Which of 14 crystals of space group P3m1 reaches a Debye temperature of 203 K within 20 K? We answer this by calculating each candidate in turn with PET-OMat-S in UPET 0.3.1. Each candidate already has a calculated mean nearest-neighbour distance, shown in the table.

| candidate | mean nearest-neighbour distance (Å) |
|---|---|
| Mg2ZnTe2S | 2.61 |
| AlGa2As3 | 2.49 |
| Ti2VSiC4 | 1.95 |
| AlInAsP | 2.46 |
| NiAg2Sn | 2.69 |
| Si5C | 2.13 |
| NiPd2WSi2 | 2.55 |
| In2Ni2Bi | 2.68 |
| Al4In2BiAs4P | 2.52 |
| ZnCuS2 | 2.30 |
| TaCrMo4N6 | 2.15 |
| In6SbP5 | 2.60 |
| AlGaBAs3 | 2.29 |
| AlCoCu | 2.49 |

The search draws on earlier results for crystals of space group P3m1, in which the Debye temperature is mostly lower where the mean nearest-neighbour distance is larger. For AlGaBAs3, the first candidate, we obtain a Debye temperature of 385 K. Since the value lies above the target, we choose a larger mean nearest-neighbour distance and calculate Al4In2BiAs4P (2.52 Å), which gives 270 K. From a linear estimate, the target lies at a mean nearest-neighbour distance of about 2.65 Å. Among the candidates left, In2Ni2Bi is closest with 2.68 Å, giving 132 K. A linear estimate from the last two results suggests a mean nearest-neighbour distance of about 2.60 Å. Among those left, In6SbP5 is nearest, at 2.60 Å. Its result is 256 K. A linear estimate from the last two results suggests a mean nearest-neighbour distance of about 2.63 Å. Among those left, Mg2ZnTe2S is closest with 2.61 Å. Its result is 203 K. That matches the target of 203 K, and the search stops after five runs.